## Finding the strain along [010] under uniaxial stress that gives Al3SbAs2 (Imm2) a chosen volume per atom

Calculations with PBEsol in Quantum ESPRESSO 7.5 are used to find out at which strain along [010] under uniaxial stress the volume per atom of Al3SbAs2 (Imm2) equals 24.96 Å³, within 0.02 Å³. Only the following settings are available for runs: -1, 0, +1 and +2 %.

At 0 %, the starting point, the result is 24.83 Å³. The value so far is too low. Since stretching a crystal usually gives it more volume, the next setting should be +1 %. The run at +1 % gives 24.95 Å³. That is within the tolerance, and the search is complete.